# Finding the pressure at which GaB3As2N2 (Pmm2) reaches a target mean nearest-neighbour distance

The question here is at which pressure the mean nearest-neighbour distance of GaB3As2N2 (Pmm2) reaches 1.611 Å, within 0.001 Å. Calculations with LDA in CP2K are used to answer it. Within this work, runs are possible at 0, 2, 4 and 8 GPa and at no other settings.

Starting at 2 GPa, the calculation gives 1.615 Å.

It is known that pressure usually brings the atoms closer together. With the present value too high, the next run therefore uses 8 GPa, which yields 1.605 Å.

A straight line through the last two runs reaches the target at about 4.4 GPa. The nearest available setting is 4 GPa, and it gives 1.611 Å.

With this value inside the tolerance, the search is complete after three runs.

For reference, every run discussed in this section is collected in the following table in chronological order.

\begin{tabular}{lr}
\hline
pressure (GPa) & mean nearest-neighbour distance (Å) \\
\hline
2 & 1.615 \\
8 & 1.605 \\
4 & 1.611 \\
\hline
\end{tabular}